The uniaxial stress of Ga4InSbP4 (R3m) as a function of strain along [0001] under uniaxial stress: work so far

Using r2SCAN in VASP, we search for the strain along [0001] under uniaxial stress that brings the uniaxial stress of Ga4InSbP4 (R3m) to -1.41 GPa, accepting any result within 0.10 GPa. The calculations can be done at -1, -0.5, +0.5 and +1 % and at no other settings.

A first run at +0.5 % yields 0.73 GPa. Our current value was too high. Physics helps here: more stretching needs more tensile stress. That fixes the side of the next setting, -0.5 %, and the run there gave -0.72 GPa.

Drawing a straight line through the last two results puts the target at roughly -0.98 %. The next run was therefore at -1 %, the nearest available setting, and gives -1.46 GPa. The value is within the tolerance, and we stopped the search at this point, after three runs in total.

All runs mentioned above appear in the table below, in the same order in which they were made.

| strain (%) | uniaxial stress (GPa) |
|---|---|
| 0.5 | 0.73 |
| -0.5 | -0.72 |
| -1 | -1.46 |